**Adjusting biaxial strain in the plane normal to [001] to obtain a given minimum direct gap for TiO2 (anatase)**

This section determines the biaxial strain in the plane normal to [001] at which TiO2 (anatase) attains a minimum direct gap of 2.79 eV, within 0.03 eV, using PBEsol calculations carried out in the unnamed plane-wave code. Calculations are available at -4.24, -3.66, 0, +0.75, +1.94 and +2.46 % and at no other settings.

The search opens with a run at 0 %, which gives 2.44 eV.

With only one value, and that one below the target, the direction of the next step is not yet known. A run at -3.66 % is therefore added, giving 2.77 eV. Since this falls within the tolerance, the search is complete.